For Ga4SbAs3 (R3m), the biaxial strain in the (0001) plane is sought at which the density equals 5.42 g/cm³ to within 0.01 g/cm³. The calculations employ r2SCAN and were run in VASP 6.6.1. It should be noted that results can be obtained only at -2.4, -1.6, -0.8 and 0 %.

The initial run was made at 0 % and produced 5.35 g/cm³. The value obtained so far is too low. Since stretching a crystal usually lowers its density, the next run was made at -1.6 %, which gives 5.49 g/cm³.

On a straight-line estimate through the last two results, the target lies at about -0.80 %. The next run was therefore made at -0.8 %, the nearest possible setting, and gave 5.42 g/cm³. This lies within the tolerance of the target, and the search is concluded after three runs.

A summary of every run described above follows, listed in the order in which the runs were completed.

| strain (%) | density (g/cm³) |
|---|---|
| 0 | 5.35 |
| -1.6 | 5.49 |
| -0.8 | 5.42 |